The aim is to find the biaxial strain in the (0001) plane at which ZnHgS2 (P3m1) has a mean nearest-neighbour distance of 2.339 Å within 0.002 Å, using LDA calculations in SIESTA. Runs are available only at -3.6, -2.4, -1.2 and 0 %.

The first run, at 0 %, gives 2.365 Å.

Because stretching a crystal usually moves its atoms apart, a value that is too high calls for a move toward −1.2 %. That run gives 2.354 Å.

The last two results, joined by a straight line, point to about −2.8 %. We run the nearest available setting, −2.4 %, and obtain 2.345 Å.

A straight line through the last two runs reaches the target at about −3.2 %. The nearest available setting, −3.6 %, gives 2.335 Å.

Between the adjacent settings −3.6 % and −2.4 % the result crosses 2.339 Å, yet neither run is within the tolerance. Of the two, −3.6 % is closer, giving 2.335 Å. A linear estimate puts the crossing at about −3.1 %.